### Screening crystals of space group C2 by longitudinal speed of sound

The search is for a crystal among 11 crystals of space group C2 whose longitudinal speed of sound is 7.492 km/s, within 0.080 km/s. Candidates are calculated one at a time with MACE-MPA-0+D3(BJ) in MACE. From earlier calculations, the volumes per atom of the candidates are as follows.

<table>
<tr><th>candidate</th><th>volume per atom (Å³)</th></tr>
<tr><td>Si3SnO8</td><td>15.138</td></tr>
<tr><td>K2BiSbO4</td><td>18.590</td></tr>
<tr><td>YScHf2O7</td><td>15.246</td></tr>
<tr><td>AlGaP2S8</td><td>21.317</td></tr>
<tr><td>MgSc3HfIn3O12</td><td>14.530</td></tr>
<tr><td>Al3AsP2O12</td><td>13.294</td></tr>
<tr><td>Pb2CO6</td><td>12.182</td></tr>
<tr><td>Ti2CO6</td><td>13.352</td></tr>
<tr><td>GeC2O6</td><td>9.439</td></tr>
<tr><td>La4SeSO12</td><td>13.999</td></tr>
<tr><td>Hf3Si3N8</td><td>11.535</td></tr>
</table>

Previous results for crystals of space group C2 show volume per atom and longitudinal speed of sound mostly moving in opposite directions, those with a larger volume per atom having a lower longitudinal speed of sound. This guides the selection. The first candidate is Si3SnO8, whose longitudinal speed of sound comes out as 3.867 km/s. To raise the value, a crystal with a smaller volume per atom is needed. GeC2O6, with 9.439 Å³, gives 7.523 km/s. The result agrees with 7.492 km/s within the tolerance, which identifies this crystal as the one sought.